The question was at which biaxial strain in the (0001) plane the volume per atom of Ta2VMoC4 (R-3m) reached 10.244 Å³, within 0.010 Å³. It was answered with PBEsol calculations in VASP. Runs were available for 0, +0.5, +1 and +1.5 %, and only for these.

The run at +1.5 % came first and yielded 10.448 Å³. It is known that stretching a crystal usually gives it more volume. With the value too high, +1 % was chosen next and gave 10.381 Å³. From the last two runs, a linear estimate placed the target near −0.02 %. Since 0 % was the closest available setting, it was used, giving 10.251 Å³. The search ended here, since the result was within the tolerance.